**On finding a specified band gap among crystals of space group Pmc2_1 that contain nitrogen**

Among 8 crystals of space group Pmc2_1 that contain nitrogen, we seek a crystal whose band gap equals 0.18 eV to within 0.04 eV. Candidates are calculated one after the other with LDA, using GPAW 26.7.0. The structures used here are those obtained earlier by relaxation with r2SCAN. The table below gives the known mean atomic mass of every candidate.

```json
[
  {"candidate": "B2PN", "mean atomic mass (u)": 17},
  {"candidate": "In2PN", "mean atomic mass (u)": 69},
  {"candidate": "GaAlN2", "mean atomic mass (u)": 31},
  {"candidate": "GaInAsN", "mean atomic mass (u)": 68},
  {"candidate": "AlTlPN", "mean atomic mass (u)": 69},
  {"candidate": "AlGaPN", "mean atomic mass (u)": 35},
  {"candidate": "Ga2PN", "mean atomic mass (u)": 46},
  {"candidate": "AlBPN", "mean atomic mass (u)": 21}
]
```

Among crystals of space group Pmc2_1 that contain nitrogen, a higher mean atomic mass has mostly gone with a smaller band gap in earlier results, and the choice is made accordingly.

Starting with GaAlN2, one obtains 3.15 eV. Since the value is too high, the search moves to a higher mean atomic mass and takes In2PN (69 u), which yields 0.00 eV. By a linear estimate, the target corresponds to a mean atomic mass of about 67 u. The candidate nearest to this, GaInAsN at 68 u, yields 0.00 eV. The result falls short of the target. The next candidate is therefore Ga2PN, whose mean atomic mass is lower at 46 u. Its result is 0.18 eV. Since this crystal matches the target of 0.18 eV, the search concludes with it.